Among 13 crystals of four elements, the task is to identify a crystal whose elastic constant C33 equals 83.91 GPa within 10.00 GPa. Each candidate in turn is calculated with PET-OMAD-S in UPET 0.3.1. Earlier calculations provide the mean nearest-neighbour distance of each candidate, and the table below summarises them.

```
candidate,structure,mean nearest-neighbour distance (Å)
Ga3InSb3As,P3m1,2.6040
YScInN3,I4mm,2.2571
GaInSbN,P3m1,2.1855
MgZn3HgS5,R3m,2.3513
BaZnGaPt,R3m,2.7380
Sc2AlInN4,P4/mmm,2.1025
Zr2HfC2N,P3m1,2.2838
Y3Sc2InN6,P3m1,2.3342
GaIn3Cd2O8,R-3m,2.1014
GeSnTeSe,R3m,2.8611
Cs2CuSbBr6,P4/mmm,2.8643
Mg4SiSn3N8,R3m,1.9404
Ga6SbAs4P,R3,2.4290
```

Earlier results for crystals of four elements indicate that a larger mean nearest-neighbour distance mostly goes together with a lower elastic constant C33. The choice of candidates was based on this.

Starting with YScInN3, the calculated elastic constant C33 is 266.02 GPa. As this is above the target, the next candidate is BaZnGaPt, whose mean nearest-neighbour distance of 2.7380 Å is larger. Its calculation yields 78.83 GPa. This crystal therefore meets the target of 83.91 GPa, and no further candidates need to be examined.